Target density of states near the Fermi level of Fe3NiB2 (Fmm2): scan over biaxial strain in the (001) plane

The question was at which biaxial strain in the (001) plane the density of states near the Fermi level of Fe3NiB2 (Fmm2) would come to 0.700 states/eV per atom, with a tolerance of 0.006 states/eV per atom. Calculations with PBEsol in SIESTA were used to answer it. Structural relaxation had been carried out earlier with LDA, and the relaxed structures were used as given. Runs could be carried out only at -2, -1, 0, +1 and +2 %.

At 0 %, the first calculation gave 0.758 states/eV per atom.

This came out too high, but one run alone did not show the direction, so a second run followed at +2 %, giving 0.703 states/eV per atom. This met the requirement, and no further runs were made.